**Selecting from crystals that contain sulfur by their Fermi velocities**

The aim of this search is to find which of 10 crystals that contain sulfur has a Fermi velocity of 3.8 ×10⁵ m/s, within 0.2 ×10⁵ m/s. The Fermi velocity is calculated with LDA in VASP 6.6.1 for one candidate at a time. The following table gives the mean atomic mass of each candidate, which is known beforehand.

| candidate | structure | mean atomic mass (u) |
|---|---|---|
| In2GeS | R3m | 84 |
| NaTiS2 | R-3m | 34 |
| ScS | rock salt | 39 |
| ZrS | rock salt | 62 |
| LiVS2 | P-3m1 | 31 |
| Zn2SeS | R-3m | 60 |
| ZrS | P4/nmm | 62 |
| LiFeSeS | P3m1 | 43 |
| MnNiS2 | R-3m | 44 |
| MoS2 | R-3m | 53 |

Among crystals that contain sulfur, earlier results show that those with a higher mean atomic mass mostly also have a higher Fermi velocity. This trend guided the choice of candidates.

The first candidate is ZrS (P4/nmm), and its Fermi velocity comes out as 5.2 ×10⁵ m/s.

With the result too high, MoS2 is chosen next for its lower mean atomic mass of 53 u. It gives 4.2 ×10⁵ m/s.

A straight line through the last two results puts the target at a mean atomic mass of about 49 u. Of the remaining candidates, MnNiS2 comes nearest, with 44 u, and it gives 3.7 ×10⁵ m/s.

This crystal therefore meets the target of 3.8 ×10⁵ m/s, and no further candidates need to be examined.